### Search over biaxial strain in the (0001) plane for the wanted in-plane stress of MoP (WC type)

We want the biaxial strain in the (0001) plane at which the in-plane stress of MoP (WC type) comes to 7.766 GPa, give or take 0.800 GPa, and we are finding it with PBEsol in VASP. Runs are only possible at -2, -1, +1 and +2 %.

First up is the run at -1 %, which gives -4.053 GPa. So far the result is too low. Since more stretching needs more tensile stress, we moved to +1 % next, and that gave 3.855 GPa. A straight line through the last two runs reaches the target at about +2.0 %. The nearest setting we can use is +2 %, which gives 7.428 GPa. This meets the target of 7.766 GPa within the tolerance, and the search is finished.

For reference, the full set of runs follows in the order they were carried out.

| strain (%) | in-plane stress (GPa) |
|---|---|
| -1 | -4.053 |
| 1 | 3.855 |
| 2 | 7.428 |